## A target band gap among films that contain aluminium

Among 10 films that contain aluminium, one with a band gap of 4.0 eV, within 0.1 eV, is sought. Candidates are calculated one at a time with PBEsol in Quantum ESPRESSO.

The following values of mean nearest-neighbour distance for the candidates come from earlier calculations.

| candidate | crystal structure | film | mean nearest-neighbour distance (Å) |
|---|---|---|---|
| Al2NiCu(110) | P4/mmm | 8.2 Å | 2.46 |
| Al4CuRu(100) | I422 | 8.9 Å | 2.50 |
| AlGa4Sb5(11-20) | R3m | 4.3 Å | 2.61 |
| AlIn2P3(010) | Imm2 | 12.2 Å | 2.42 |
| Al2O3(11-20) | R3m | 6.0 Å | 1.78 |
| Al3CoCu(11-20) | P3m1 | 4.0 Å | 2.39 |
| LiAlO2(11-20) | R-3m | 9.8 Å | 1.89 |
| AlCuO2(11-20) | P6_3/mmc | 4.3 Å | 1.80 |
| AlCo2Ge(110) | – | 8 Å, Ge at the surface | 2.43 |
| GaAlN2(100) | P-4m2 | 7.9 Å | 1.87 |

Earlier results for films that contain aluminium link mean nearest-neighbour distance and band gap: where the mean nearest-neighbour distance is larger, the band gap is mostly smaller. This rule guides the search.

The first candidate is LiAlO2(11-20), and its band gap comes out as 3.5 eV. That lies below the target. Choosing a smaller mean nearest-neighbour distance leads to Al2O3(11-20), at 1.78 Å, which gives 4.0 eV. It is therefore the crystal that was sought, and no further candidates need checking.